Question: which strain along [0001] under uniaxial stress gives InSe (P-6m2) a minimum direct gap of 1.005 eV, to within 0.010 eV? Runs with GPAW at the r2SCAN level settle it. Prior to these runs, each structure was relaxed with HSE06+D3. Runs are available only at 0, +0.8, +1.6 and +2.4 %.

The run at +1.6 % comes first and gives 0.975 eV. This falls short of the target, but a single run cannot show the direction. At +2.4 %, the second run yields 1.030 eV. The target of 1.005 eV falls between the results for +1.6 % and +2.4 %, two adjacent settings, and neither result is within tolerance. So no setting fits. The closest is +2.4 % (1.030 eV), and a straight line between the two meets the target at roughly +2.04 %.